This search targets a bulk modulus of 51.32 GPa (within 1.00 GPa) among 9 crystals that contain cadmium. I calculate candidates one by one with PBE in VASP.

For each candidate, earlier calculations provide the formation energy, which I list below.

```
candidate    structure  formation energy (eV/atom)
Zn3CdS4           P3m1                     -0.7380
ZnCd2HgSe4        P3m1                     -0.5134
Zn2CdHgS4           Cm                     -0.5543
PrMgCd2        Heusler                     -0.3230
HgCdTe2           P3m1                     -0.3020
Mg2ZnCdS4        I-42m                     -1.0641
Li4ZnCd3As4      P-43m                     -0.4892
Be2Cd2TeS3        P3m1                     -0.5250
Ga2CdTe4           I-4                     -0.3790
```

In earlier results for crystals that contain cadmium, candidates with a higher formation energy mostly showed a lower bulk modulus. I choose the next candidate accordingly.

I begin with Be2Cd2TeS3 and find a bulk modulus of 55.30 GPa. Too high. A crystal with a higher formation energy comes next, namely Li4ZnCd3As4 at -0.4892 eV/atom, which gives 44.96 GPa. The result falls short of the target. I therefore choose ZnCd2HgSe4, whose formation energy is lower at -0.5134 eV/atom, and obtain 45.98 GPa. I conclude the search after three runs without finding the wanted crystal. The search rule, together with the computed values, places the required formation energy between -0.5250 eV/atom and -0.5134 eV/atom, and none of the candidates not yet tried lies there. Of all results, the value for Be2Cd2TeS3, 55.30 GPa, came closest.